I want to know at what thickness of a film with (11-20) faces the minimum direct gap of Al2SbP (R3m) comes to 1.037 eV, within 0.050 eV, and I determine this from PBEsol calculations run in GPAW 26.7.0. I did not relax the structures in this step. They had been relaxed with r2SCAN beforehand. My runs are limited to 4.1, 8.3, 12.4 and 16.6 Å.

A first calculation at 16.6 Å yields 0.884 eV.

I began at one end of the available settings. The value was too low, so the only settings left to try were on one side, and I continued with 8.3 Å. It gave 1.234 eV.

The target lies between the results at 8.3 Å and 16.6 Å, so I ran 12.4 Å next. It gives 1.040 eV.

That meets the target within tolerance. I ended the search after three runs.